Which of 12 crystals of space group Pmm2 that contain oxygen has a density of 5.569 g/cm³ within 0.200 g/cm³? Candidates are calculated one after the other with PET-OMAD-S in UPET 0.3.1.

For all candidates the mean atomic mass is available in advance:

<table>
<tr><th>candidate</th><th>mean atomic mass (u)</th></tr>
<tr><td>Ca2CdGeO5</td><td>38</td></tr>
<tr><td>Sr2HfTiO6</td><td>50</td></tr>
<tr><td>BaSrHf2O6</td><td>68</td></tr>
<tr><td>Ba2TiPbO6</td><td>63</td></tr>
<tr><td>Ba3ZrTi2O9</td><td>50</td></tr>
<tr><td>Zn2Cd2GePbO8</td><td>55</td></tr>
<tr><td>KScZr2O6</td><td>36</td></tr>
<tr><td>ZrMoO6</td><td>35</td></tr>
<tr><td>Ca2TiSnO6</td><td>34</td></tr>
<tr><td>TiWO5</td><td>45</td></tr>
<tr><td>Ba2TiSnO6</td><td>54</td></tr>
<tr><td>HfSnPb2O6</td><td>81</td></tr>
</table>

Earlier results show that densities of crystals of space group Pmm2 that contain oxygen mostly rise with their mean atomic masses. The choice of candidates follows this.

Ba3ZrTi2O9 is calculated first and gives 6.116 g/cm³. Since the value is above the target, TiWO5 is chosen next for its lower mean atomic mass of 45 u. It yields 5.680 g/cm³. The crystal therefore matches the target, and no further candidates are needed.